**Share of Pt replaced by Au required for a target formation energy in TiPt8 (I4/mmm)**

The question was at which share of Pt replaced by Au the formation energy of TiPt8 (I4/mmm) reached -0.3669 eV/atom, within 0.0090 eV/atom. It was answered with HSE06 calculations in the unnamed plane-wave code. Runs were available for 0, 37.5, 50, 87.5 and 100 %, and only for these.

The search began at 87.5 %, which gave -0.1262 eV/atom. The first value exceeded the target, and a second run at 100 % was needed to find the direction. It gave -0.0757 eV/atom. A linear estimate from the last two runs put the target at about 28 %. The run was made at 37.5 %, the closest setting available, and gave -0.3684 eV/atom. The result lay within the tolerance of the target, so no further runs were made.